We search 8 crystals of space group Amm2 that contain nitrogen for an effective electron mass of 0.526 mₑ, within 0.005 mₑ, calculating one candidate at a time with mBJ in VASP. The calculations use crystal structures that had already been relaxed with another method, r2SCAN. From earlier calculations, the band gap of each candidate is already known, and the values are listed below.

```
candidate,band gap (eV)
YSc2Al3N6,1.8
Sc6Al3InN10,1.2
Sc6AlGa3N10,1.4
Sc2Al3InN6,2.5
Sc3Al2InN6,2.6
SnH5CI3N2,1.2
YScAlN3,1.3
Sc6AlIn3N10,1.3
```

Within crystals of space group Amm2 that contain nitrogen, those with a larger band gap have in earlier results mostly shown a larger effective electron mass, so the band gap serves as a guide when choosing among the candidates. For the first candidate, Sc6AlIn3N10, the calculation gives 0.440 mₑ. As this falls short, the next choice is YSc2Al3N6, whose band gap of 1.8 eV is larger, and its result is 0.525 mₑ. This is the crystal we were looking for, so the search ends here after two runs.